Calculations with PBE in VASP 6.6.1 are used to find the pressure at which the lattice parameter a of In2NiSn (P3m1) equals 3.3005 Å to within 0.0080 Å. Only 0, 2, 4 and 8 GPa are available as settings for the runs.

A first run at 0 GPa gives a value of 3.3934 Å. Status: the value is too high. It is known that pressure usually shortens the lattice parameters. Setting 2 GPa lies on the side this indicates, and its result is 3.3427 Å. Fitting a straight line to the last two results puts the target near 3.7 GPa. A run at 4 GPa, the nearest available setting, yields 3.3002 Å. This is within tolerance of the target, and the search ends.